Which of the 12 crystals of space group P3m1 has an elastic constant C33 of 57 GPa? A result within 10 GPa is accepted, and the elastic constant C33 is obtained for each candidate separately from optB88-vdW calculations in CP2K 2026.2. The volume per atom of each candidate is known from earlier calculations and is listed in the table below.

\begin{tabular}{lr}
\hline
candidate & volume per atom (Å³) \\
\hline
Mo2SeS3 & 18.964 \\
GeIBr & 33.473 \\
Pt4Se5S3 & 20.802 \\
AlGaBi2 & 33.708 \\
YScAlN3 & 11.541 \\
YAlInN3 & 12.196 \\
Al3BAs2P2 & 19.907 \\
NbWTe2Se2 & 25.084 \\
Zn3HgSeS3 & 22.781 \\
WSnSe2S2 & 22.712 \\
HgSiPN & 17.812 \\
AlInAsP & 25.002 \\
\hline
\end{tabular}

For crystals of space group P3m1, earlier results indicate that the elastic constant C33 is mostly lower where the volume per atom is larger. This trend is used in choosing the next candidate.

A first calculation is made for WSnSe2S2, giving 39 GPa. Since the result falls short of the target, the next candidate should have a smaller volume per atom. Pt4Se5S3 is chosen (20.802 Å³), and 28 GPa is obtained. The outcome for Pt4Se5S3 moves away from the target, so the volume per atom is seen to be an imperfect guide. The search is continued with the remaining candidates. As the result is too low, Mo2SeS3 is taken next, its volume per atom of 18.964 Å³ being smaller. The calculation gives 56 GPa. The crystal sought has thus been found, after three runs.